We want the mean nearest-neighbour distance of Ga4SeS3 (P3m1) to come to 2.3423 Å, give or take 0.0020 Å, and we look for the pressure that does this. Each run is a PBE+D3(BJ) calculation in Quantum ESPRESSO 7.5. The available settings are 0, 1, 2 and 4 GPa, and no others can be used for a run.

The starting run at 0 GPa comes out at 2.3745 Å. The value so far is too high. Since pressure usually brings the atoms closer together, the next run uses 2 GPa, which gives 2.3577 Å.

The linear estimate from the two latest results is about 3.8 GPa. The closest setting to that is 4 GPa, which gives 2.3426 Å. With this, we are within the tolerance of the target, and no further runs are needed.